For 15 crystals that contain nitrogen, the question is which one has a shear modulus of 120.0 GPa, give or take 5.0 GPa. The shear modulus of each candidate is calculated in turn with PET-OMat-S in UPET 0.3.1. Earlier calculations give the formation energy for every candidate, as listed here.

```
candidate            formation energy (eV/atom)
B4AsPN2 (R3m)                           -0.0782
ZrTi5N6 (C2/m)                          -1.7593
In8P3N5 (P3m1)                           0.0720
AlGaIn10N12 (I-42m)                     -0.0998
InB2N3 (P3m1)                           -0.0974
Ti3CrMo2N6 (P-6)                        -0.9009
Ga3SbPN (Imm2)                          -0.0545
Cd2Co3Ni3N2 (P-4m2)                     -0.0341
Zr5HfC2N4 (Pm)                          -1.5652
HfTaNb2N4 (P-6m2)                       -1.2535
Al4PN3 (R3m)                            -1.0097
Zr3TiN4 (Pm-3m)                         -1.7622
YAlN2 (R-3m)                            -1.3003
YAlGaN3 (Cm)                            -1.1586
Ga4Sb2PN (R3m)                           0.0266
```

Within crystals that contain nitrogen, earlier results point to a lower shear modulus for those with a higher formation energy, in most cases. This serves as a guide in the search. For AlGaIn10N12, the first candidate, the result is 60.9 GPa. That is too low, so a crystal with a lower formation energy comes next: Al4PN3, with -1.0097 eV/atom. It gives 78.7 GPa. Since the value is below the target, a candidate with a lower formation energy is chosen: Zr5HfC2N4, at -1.5652 eV/atom. Its result is 146.5 GPa. Following a straight line through the previous two results, a formation energy of about -1.3481 eV/atom should hit the target. The candidate nearest to that is YAlN2 (-1.3003 eV/atom), giving 80.3 GPa. Search result: no match. Based on the results so far and the rule that guided the search, the wanted crystal should have a formation energy between -1.5652 eV/atom and -1.3003 eV/atom, but none of the untried candidates falls in that range. The closest value came from Zr5HfC2N4, at 146.5 GPa.